This page tracks a search for the biaxial strain in the (0001) plane that brings the mean nearest-neighbour distance of Na3P (P6_3/mmc) to 2.8440 Å within 0.0010 Å, with each run done in VASP at the PBEsol level. Because runs can only be done at -2, -1, 0, +1 and +2 %, the question has to be settled at one of these settings.

At 0 %, the first calculation yields 2.8610 Å. Our current value is too high. Physics points the way here: stretching a crystal usually moves its atoms apart. Following that, we moved to -1 % and obtained 2.8521 Å. Fitting a straight line through the two most recent results gives about -1.9 %, and the nearest setting, -2 %, yields 2.8436 Å. This lies within the tolerance of the target, so the search ends here, after three runs.